Search over strain along [001] under uniaxial stress for a target uniaxial stress in HfTa3 (Cmmm)

Using CHGNet 0.3.0 in the chgnet package, the strain along [001] under uniaxial stress is varied until the uniaxial stress of HfTa3 (Cmmm) lies within 0.2 GPa of −2.4 GPa. Runs are possible at -3, -1.5, +1.5 and +3 % only, so the answer has to be one of these settings.

With the setting at +3 %, the first result is 2.7 GPa. The value so far is too high. Since more stretching needs more tensile stress, the next setting is +1.5 %, which gives 1.1 GPa. According to a straight line through the two latest runs, the target should be met near −1.8 %. The nearest setting, −1.5 %, gives −1.1 GPa. From a linear estimate through the last two runs, the target lies near −3.3 %, so the next run is at −3 %, the closest setting available. It gives −2.3 GPa. Here the target of −2.4 GPa is met within the tolerance, after four runs in total.